**Selecting from crystals that contain aluminium by elastic constant C11**

We search 9 crystals that contain aluminium for one with an elastic constant C11 of 332.74 GPa to within 9.00 GPa, running PBEsol calculations in VASP one candidate at a time.

For each candidate, the volume per atom is known from earlier calculations and appears below.

| candidate | structure | volume per atom (Å³) |
|---|---|---|
| AlIr2W | P4/mmm | 14.1 |
| AlGa2As2P | P3m1 | 21.9 |
| Al4C3 | R-3m | 11.5 |
| LaAl3C3 | P6_3/mmc | 13.3 |
| Ti2AlW | P4/mmm | 15.8 |
| Al3CuAs2Te2 | P-4m2 | 24.9 |
| Al2GaSb2P | P3m1 | 25.9 |
| NbAlCu2 | Heusler | 13.8 |
| Ti3Al2W | P4/mmm | 15.8 |

For crystals that contain aluminium, earlier results suggest a simple guide: a larger volume per atom usually comes with a lower elastic constant C11. Our first calculation is for Al2GaSb2P, and it gives an elastic constant C11 of 109.61 GPa. Since the result is below the target, we pick a crystal with a smaller volume per atom, namely Ti2AlW (15.8 Å³). It gives 254.07 GPa. With the result below the target, the next choice is LaAl3C3, which has a smaller volume per atom of 13.3 Å³. Its result is 292.59 GPa. We need to go up, so we try a smaller volume per atom: Al4C3 at 11.5 Å³, which gives 330.08 GPa. This is close enough, so the search ends with this crystal after four runs.